### Finding a target formation energy among crystals that contain tungsten

Which of 9 crystals that contain tungsten has a formation energy of -1.819 eV/atom, within 0.020 eV/atom? To find out, the formation energy is calculated with PBE+D3(BJ) in VASP for one candidate at a time. Earlier calculations provide the volume per atom of every candidate. These values are collected in the following table.

| candidate | structure | volume per atom (Å³) |
|---|---|---|
| W2SeS3 | R3m | 17.94 |
| CrWO6 | Pm | 14.91 |
| Ta3WSe8 | Imm2 | 21.01 |
| TaWSeS3 | Cm | 18.47 |
| WS3 | P6/mmm | 27.40 |
| NbWSe3S | P3m1 | 19.82 |
| NbWSe4 | P-3m1 | 20.50 |
| ReWTeSeS2 | Pm | 19.43 |
| NbVW2SeS7 | Pm | 17.74 |

To guide the choice, we rely on earlier results for crystals that contain tungsten: in these, a larger volume per atom is mostly found together with a higher formation energy.

We begin with TaWSeS3, whose formation energy comes out at -0.952 eV/atom. To bring the value down, the next candidate is CrWO6, with a smaller volume per atom, namely 14.91 Å³. Its result is -1.824 eV/atom. This value lies within the tolerance of the target, so this crystal is the one we were looking for.